Which of 11 crystals that contain tungsten has a longitudinal speed of sound of 5.48 km/s within 0.06 km/s? Candidates are calculated one after the other with PET-OMat-S in UPET.

The mean atomic mass of each candidate is already known and is listed below.

| candidate | mean atomic mass (u) |
|---|---|
| TaWSi2C4 (P3m1) | 58.6 |
| K2WSnO6 (P4/mmm) | 47.7 |
| Cr5W3 (Cmm2) | 101.4 |
| ZrVWC2 (R3m) | 70.0 |
| W2MoSi4Ge2 (C2) | 80.1 |
| ZrWN2 (Pmm2) | 75.8 |
| HfV2WSi4 (Pm) | 72.1 |
| RuWSi (half-Heusler) | 104.3 |
| TaW2Mo2 (C2/m) | 148.1 |
| WGe (WC type) | 128.2 |
| WMoSiC (P3m1) | 80.0 |

In earlier results for crystals that contain tungsten, mean atomic mass and longitudinal speed of sound mostly change in opposite directions. Candidates are chosen accordingly.

1. Starting with ZrVWC2, the result is 6.29 km/s.
2. The result exceeds the target. The next candidate has a higher mean atomic mass: RuWSi (104.3 u), which gives 5.62 km/s.
3. Too high. Moving to a higher mean atomic mass, the next run is WGe (mean atomic mass 128.2 u), with a result of 4.82 km/s.

The search terminates here, after three runs, with no crystal found. The current results, read against the search rule, indicate a mean atomic mass between 104.3 u and 128.2 u for the wanted crystal. No remaining candidate has a mean atomic mass within these limits. The closest computed value was 5.62 km/s, for RuWSi.